Among 15 crystals of three elements, we search for one whose maximum zone-centre phonon frequency without LO shift equals 604 cm⁻¹ to within 20 cm⁻¹. Each candidate is calculated in turn with PET-OMAD-S in UPET.

Earlier calculations give the volume per atom of each candidate, as listed in the following table.

| candidate | volume per atom (Å³) |
|---|---|
| HfMo2N3 (P-3m1) | 10.37 |
| Mg6GaSb (P-6m2) | 21.40 |
| YScN2 (C2) | 12.75 |
| ZnHg2Te3 (I-4m2) | 32.29 |
| ScAlPd2 (Heusler) | 15.66 |
| ScInN2 (C2) | 11.88 |
| MgW2O6 (P-31m) | 11.17 |
| Zn4BeTe5 (I-4m2) | 26.78 |
| ZnHgS2 (P3m1) | 22.09 |
| ZrSiO4 (I4_1/a) | 9.77 |
| GaIn4P5 (I-4m2) | 24.29 |
| Na2PtS2 (Immm) | 19.69 |
| CdPbS2 (R3m) | 29.16 |
| Sc5InN6 (C2/m) | 11.37 |
| AlGa3P4 (P3m1) | 20.21 |

Earlier results give a useful pointer here: among crystals of three elements, those with a larger volume per atom tend, in most cases, to have a lower maximum zone-centre phonon frequency without LO shift.

1. A first calculation on CdPbS2 yields 280 cm⁻¹.
2. Since the value is too low, we move to a crystal with a smaller volume per atom, namely ScAlPd2 at 15.66 Å³. Its result is 268 cm⁻¹.
3. The value for ScAlPd2 went away from the target rather than toward it. Clearly the volume per atom is not the whole story, and the search continues. Being below the target, this result leads us to ZrSiO4, which has a smaller volume per atom of 9.77 Å³. The calculation returns 867 cm⁻¹.
4. The last two results, joined by a straight line, point to a volume per atom of about 12.36 Å³. We take YScN2, whose volume per atom of 12.75 Å³ is closest, and obtain 616 cm⁻¹.

This crystal is therefore the one being looked for, and the search stops.